Searching films with (100) faces for a chosen ionisation energy

The question is which of 16 films with (100) faces has an ionisation energy of 4.5 eV, within 0.2 eV. We calculate the ionisation energy one candidate at a time, with LAK in VASP. The crystal structures were relaxed beforehand with PBE.

From earlier calculations we already know the band gap of every candidate. They are collected here.

| candidate | crystal structure | film | band gap (eV) |
|---|---|---|---|
| CO2(100) | P4_12_12 | 8.2 Å | 5.755 |
| CaPbO2(100) | Pmma | 9.8 Å | 1.747 |
| SiO2(100) | P4_32_12 | 7.6 Å | 6.397 |
| ZnSb(100) | Pbca | 9.4 Å | 1.123 |
| ZrO2(100) | P4_2/nmc | 9.1 Å | 3.383 |
| Cd4HgS5(100) | I-4m2 | 6.3 Å | 1.855 |
| Al3PN2(100) | Imm2 | 10.0 Å | 2.402 |
| HfTiO4(100) | P-42_1m | 9.5 Å | 3.456 |
| GeO2(100) | rutile | 4.5 Å | 3.082 |
| Ga2In3As5(100) | I-4m2 | 4.3 Å | 1.451 |
| BaSeO4(100) | Pnma | 13.7 Å | 4.229 |
| Zn3Cd2TeSe4(100) | Imm2 | 6.3 Å | 1.961 |
| MgPbO2(100) | P4/nmm | 9.6 Å | 1.547 |
| Pb6SeS5(100) | C2/m | 6.4 Å | 0.327 |
| In5Sb3As2(100) | I-4m2 | 9.2 Å | 0.906 |
| Y2Si3N4O3(100) | P-42_1m | 3.8 Å | 3.005 |

In earlier results for films with (100) faces, the band gap and the ionisation energy mostly rise together: a larger band gap tends to come with a higher ionisation energy. This informs which candidate we take.

Our first choice is MgPbO2(100). The result is 5.1 eV. Since the value is too high, we pick a candidate with a smaller band gap. That is In5Sb3As2(100), at 0.906 eV, which yields 4.8 eV. The result exceeds the target. Next comes Pb6SeS5(100), with a smaller band gap of 0.327 eV, and it gives 4.5 eV. The search is complete after three runs, since this crystal meets the requirement.